This search looks for the strain along [100] under uniaxial stress that gives TaFeO4 (I-4m2) a volume per atom of 12.87 Å³, allowing 0.01 Å³. All runs are done in UPET 0.3.1 with PET-OMat-S. The available settings are restricted to -1.6, -0.8, 0, +0.8 and +1.6 %.

Starting point: 0 %, with a result of 12.80 Å³. So far the result is too low. It is known that stretching a crystal usually gives it more volume. The next setting is therefore +1.6 %, and it yields 12.86 Å³. With this result inside the tolerance of the target, the search is complete.